Finding the strain along [1-100] under uniaxial stress that gives Si5SnC6 (P3m1) a target minimum direct gap

At which strain along [1-100] under uniaxial stress does the minimum direct gap of Si5SnC6 (P3m1) come to 2.663 eV, within 0.007 eV? Calculations with GFN1-xTB in tblite answer the question. For this question, the data set offers runs at -3, -2, -1 and 0 % and nowhere else.

We start at -2 % and obtain 2.577 eV. Too low, but one run leaves the direction unknown. We therefore run at -3 %, which yields 2.524 eV. The last two runs, joined by a straight line, point to about -0.4 %. The closest available setting, 0 %, gives 2.665 eV. The target, 2.663 eV, is reached within the tolerance, and the search stops.